Search log for LiAl (Fd-3m): which pressure gives a Fermi velocity of 5.25 ×10⁵ m/s, with a tolerance of 0.02 ×10⁵ m/s? Each point is a PBEsol calculation in the unnamed plane-wave code. We can run at 0, 5, 10, 15 and 20 GPa, with nothing in between.

A first run is made at 0 GPa and gives 5.51 ×10⁵ m/s. With the starting run at the edge of the range and its value too high, all remaining candidates lie on one side. Result for 10 GPa: 5.24 ×10⁵ m/s. That is within tolerance, so the search stops here. Between the runs, interpolation places the exact target of 5.25 ×10⁵ m/s at about 9.63 GPa.